For MgSnO2 (P4mm), the pressure is to be found at which the effective hole mass equals 0.601 mₑ to within 0.020 mₑ. The question is answered by calculations with PBEsol+D3, using SIESTA 5.4.2. No settings other than 0, 2, 4 and 6 GPa were considered in the calculations.

At 0 GPa, the first run yields 1.115 mₑ. A value that was too high was obtained in the first run, which used one of the two extreme settings. The remaining candidates all lay on one side, and 4 GPa was taken next. The result was 0.556 mₑ. The results at 0 GPa and 4 GPa bracket the target. A run at 2 GPa, in between, gives 0.602 mₑ. The deviation from the target is within the tolerance. The search was therefore closed.